This section finds the biaxial strain in the (010) plane at which SiGeSn2O8 (Cmm2) has a density of 6.31 g/cm³, within 0.02 g/cm³. The runs use SevenNet-0 in SevenNet 0.13.0. Values can be obtained at -3.6, -2.4, -1.2 and 0 %, but not in between.

A first run is made at 0 %. The result is 6.05 g/cm³.

So far the value is too low. It is known that stretching a crystal usually lowers its density. The search therefore moves to -2.4 %, which gives 6.30 g/cm³.

That is within the tolerance, so no further run is needed.